At what share of Co replaced by Mn is the lattice parameter a of ZnCo3F8 (P2/m) equal to 4.744 Å, within 0.009 Å? PBE calculations in GPAW 26.7.0 give the answer. Calculations can be done at 0, 33.3, 66.7 and 100 % and at no other setting.

Starting at 33.3 % gives 4.800 Å.

The value is above the target. With one run the direction is unknown, so a second run follows at 100 %. It gives 4.916 Å.

A linear estimate from the last two runs puts the target near 1 %. The closest setting, 0 %, gives 4.742 Å.

The result lies within the tolerance, so no further run is needed.